Control of lattice parameter a in Ga3SbAs2 (Imm2) by share of As replaced by P

This study identifies, by calculation, the share of As replaced by P required for the lattice parameter a of Ga3SbAs2 (Imm2) to equal 4.182 Å within 0.007 Å. All runs use PET-OMat-S as implemented in UPET. No settings other than 0, 25, 50, 75 and 100 % were included in the calculations.

At 100 %, the first run returns 4.050 Å. With the extreme setting yielding an insufficient value in the first run, the remaining candidates all lie on a single side. The subsequent calculation at 50 % returns 4.116 Å.

The direction of the last step was correct but its size too small. Continuing to 25 % gives 4.149 Å. The last step moved in the right direction but not far enough, so the next run is at 0 %, further along. It gives 4.181 Å. This value meets the target within the tolerance, and no further calculations are required.